Looking for the number of layers that puts the minimum direct gap of ZrSeS (P-3m1) at 0.64 eV to within 0.03 eV, using PBE+D3(BJ) calculations in VASP. The available settings are limited to 1, 2, 3 and 4 layers, and the answer must be sought among these.

The first run, at 1 layer, gives 1.17 eV. Since the first run already used an extreme setting and its value was too high, the search can only move one way. 3 layers is next and gives 0.73 eV. Right direction, not far enough yet. Next is 4 layers: 0.66 eV. Close enough to 0.64 eV, so we're done.